Tuning the band gap of Sc3BiO6 (R3) by strain along [0001] under uniaxial stress

To establish the strain along [0001] under uniaxial stress at which the band gap of Sc3BiO6 (R3) equaled 3.13 eV to within 0.01 eV, a series of revPBE calculations was run in GPAW 26.7.0. The calculations were carried out on structures relaxed with PBEsol. Only the settings 0, +0.5, +1 and +1.5 % were available for the calculations.

At 0 %, the initial run resulted in 3.10 eV.
An extreme setting was used first, and its result was too low. This left settings on one side only. Of these, +1 % was calculated next, with a result of 3.16 eV.
A linear estimate based on the last two runs gave about +0.50 %, and the next calculation was made at the nearest setting, +0.5 %. It gave 3.13 eV.
The target of 3.13 eV was thus met within the tolerance, and no further runs were made.